## The density of Si4Ge3C (P-43m) as a function of the biaxial strain in the (001) plane

A search was made for the biaxial strain in the (001) plane at which the density of Si4Ge3C (P-43m) equals 3.89 g/cm³ to within 0.01 g/cm³, using PET-MAD-S 1.6 as implemented in UPET 0.3.1. Only the settings -3, -1.5, 0, +1.5 and +3 % can be examined, as the runs are restricted to these values.

The first calculation, at +3 %, gives 3.83 g/cm³. It is known that stretching a crystal usually lowers its density. As the result so far was too low, the search continued with +1.5 %, yielding 3.89 g/cm³. This is close enough to the target of 3.89 g/cm³, and the search ended after two runs.